# On the maximum zone-centre phonon frequency without LO shift of crystals of space group C2 and the choice of a crystal with a set value

Which of 10 crystals of space group C2 comes to a maximum zone-centre phonon frequency without LO shift of 943.1 cm⁻¹, within 30.0 cm⁻¹, was determined through successive PBE calculations in CP2K, one candidate per run. Values of the volume per atom from earlier calculations are available for all candidates and are given in the table.

```
candidate  volume per atom (Å³)
ScInSi2O7                 12.14
LaYSi2O7                  14.04
TeSe5                     29.42
Hf2SiGeO8                 23.76
Ge2Se3S                   28.45
Nb6As5P                   17.50
ScAlSi2O7                 10.72
Si5Ge6Sn                  23.27
Ti2GeO6                   17.58
CdSnTeSe                  29.17
```

Earlier results for crystals of space group C2 show that those with a larger volume per atom mostly have a lower maximum zone-centre phonon frequency without LO shift, and this trend guided the choice.

1. The search begins with ScAlSi2O7, which gives 1047.3 cm⁻¹.
2. Too high a value calls for a larger volume per atom, so ScInSi2O7, with 12.14 Å³, follows and gives 1080.9 cm⁻¹.
3. For ScInSi2O7, the value went in the opposite direction to that expected, so the volume per atom alone does not determine the outcome. As the value is above the target, LaYSi2O7 is chosen next for its larger volume per atom of 14.04 Å³, and it gives 945.2 cm⁻¹.

This crystal is therefore the one that was sought, and the search ended there.